I wanted to find which of 9 crystals of space group P-43m that contain nitrogen has a minimum direct gap of 3.09 eV, within 0.10 eV, calculating the minimum direct gap for one candidate at a time with HSE06@PBE in GPAW. Structural relaxation was done separately, with PBEsol, before these runs. Below, each candidate is shown with its mean atomic mass, known in advance.

```
candidate  mean atomic mass (u)
Ga3InN4                      48
YGa3N4                       44
Al3BN4                       18
InB3N4                       25
Ga3AlN4                      37
AlB3N4                       14
GaAl3N4                      26
Al4P3N                       27
YAl3N4                       28
```

Earlier results for crystals of space group P-43m that contain nitrogen show that those with a higher mean atomic mass mostly have a smaller minimum direct gap. I use this to guide the choice.

I began with Ga3InN4, whose minimum direct gap I calculated as 2.13 eV.

To bring the value up, I picked Ga3AlN4, with a lower mean atomic mass (37 u), and got 3.64 eV.

From a straight line through the last two results, the target lies at a mean atomic mass of about 41 u. The run for YGa3N4, the nearest remaining candidate at 44 u, gave 3.02 eV.

With this result inside the tolerance, I have found the crystal, after three runs.